Notes on thickness of a hydrogen-capped film with (100) faces and the target band gap of SiGe (Pmma)

Question: at which thickness of a hydrogen-capped film with (100) faces does the band gap of SiGe (Pmma) reach 1.673 eV, within 0.060 eV? Calculations with HSE06@PBE in GPAW are used to find out. All calculations start from structures relaxed with PBE. The available settings are 4, 5.9, 7.9 and 9.9 Å, and no others can be run.

The first setting tried is 4 Å, which gives 2.841 eV. First run used the outermost setting, and the value was too high. That leaves settings on one side only. Next: 5.9 Å, which gives 2.189 eV. The step helped but fell short. Next is 7.9 Å, with 1.894 eV. The last step went the right way but not far enough. Further on, at 9.9 Å, the value is 1.687 eV. Target reached, and the search ends after four runs.

Each run from the steps above appears here in sequence.

| thickness (Å) | band gap (eV) |
|---|---|
| 4 | 2.841 |
| 5.9 | 2.189 |
| 7.9 | 1.894 |
| 9.9 | 1.687 |